For Na3P (P6_3/mmc), we look for the biaxial strain in the (0001) plane at which the in-plane stress comes to -1.64 GPa, allowing 0.20 GPa either way. We use r2SCAN in GPAW 26.7.0 for each calculation. The available settings are -2, -1, +1 and +2 %, and runs can only be done at these values.

We start at +1 % and get 0.72 GPa.

The current result is too high. We can use what we know, namely that more stretching needs more tensile stress, to pick -1 % as the next setting. It gives -0.79 GPa.

If we draw a straight line through the last two results, it hits the target at about -2.1 %. We run the nearest available setting, -2 %, and get -1.67 GPa.

This result is within the tolerance, and we are done after three runs.

Below you will find all of the runs above, listed in the order in which they were done.

```
strain (%)	in-plane stress (GPa)
1	0.72
-1	-0.79
-2	-1.67
```